Target: a density of 2.7 g/cm³, within 0.2 g/cm³, among 12 crystals of space group Amm2 that contain chlorine. Calculations run one candidate at a time, with PBEsol in VASP. The mean atomic mass is already known for every candidate and is listed below.

\begin{tabular}{lr}
\hline
candidate & mean atomic mass (u) \\
\hline
Na2BrCl & 40.3 \\
LiAuCl2 & 68.7 \\
KAuCl2 & 76.7 \\
NaAuCl2 & 72.7 \\
Cs2BaSnBr5Cl & 95.7 \\
Cu5PS4Cl2 & 45.7 \\
Tl2ICl & 142.8 \\
Ag2Bi2TeSCl4 & 93.5 \\
Mg4AsBrCl4 & 39.4 \\
Ba2BiSbCl2O4 & 74.0 \\
Au2BrCl & 127.3 \\
In2BrCl & 86.2 \\
\hline
\end{tabular}

The choice follows earlier results for crystals of space group Amm2 that contain chlorine: those with a higher mean atomic mass mostly have a higher density as well.

LiAuCl2 is calculated first and gives 5.7 g/cm³. The value lies above the target. A lower mean atomic mass is called for, and Na2BrCl, at 40.3 u, gives 2.6 g/cm³. Found after two runs: this crystal is within the tolerance of the target value.